Our task is to find the biaxial strain in the (001) plane at which InAs (zinc blende) has a minimum optical phonon frequency of 192 cm⁻¹, within 1 cm⁻¹. Calculations with PET-OMat-S, run in UPET, will answer it. We can carry out runs at -2, -1, +1 and +2 % and at no other settings.

The first run, at +1 %, gives 196 cm⁻¹. We are above the target, and one run cannot show the way. A second run, at -2 %, gives 203 cm⁻¹.

A straight line through the last two runs reaches the target at about +2.7 %. The nearest setting available is +2 %, which gives 192 cm⁻¹. This meets the tolerance, and no further runs are needed.

Here are all the runs from this section, arranged in the order in which they were performed.

```
strain (%)  min. optical phonon at Γ (cm⁻¹)
1                                       196
-2                                      203
2                                       192
```